Target: an ionisation energy of 4.9 eV, within 0.1 eV, among 12 films with (11-20) faces. Each candidate is calculated in turn with vdW-DF2 in SIESTA. The crystal structures were relaxed beforehand with PBEsol.

Earlier calculations give the band gap of each candidate, listed below.

```
candidate          crystal structure    film  band gap (eV)
Mn2SeS(11-20)                   P3m1   4.0 Å            0.2
AlGaInN3(11-20)                 P3m1   8.1 Å            1.0
CsNiCl3(11-20)              P6_3/mmc  10.6 Å            0.5
Al3SbAs2(11-20)                 P3m1   4.1 Å            1.9
Sc3C2F(11-20)                  P-3m1   8.3 Å            0.4
GaInSbAs(11-20)                  R3m   6.5 Å            0.3
CsKBr2(11-20)                  P-3m1   9.4 Å            4.0
InGaZnO4(11-20)                  R3m   8.3 Å            1.5
AlIn4Sb5(11-20)                  R3m   9.1 Å            0.8
ZnCd2HgO4(11-20)                P3m1   8.7 Å            0.6
Al2Ga2InP5(11-20)                R3m   5.9 Å            0.7
GaInN2(11-20)                   P3m1   8.4 Å            0.7
```

For films with (11-20) faces, earlier results show band gaps and ionisation energies rising together in most cases, and the choice of candidates follows this.

First, GaInN2(11-20) is calculated: 5.6 eV. Too high, so we move to a smaller band gap: GaInSbAs(11-20), with 0.3 eV, gives 4.8 eV. This lies within tolerance, so this crystal is the one sought.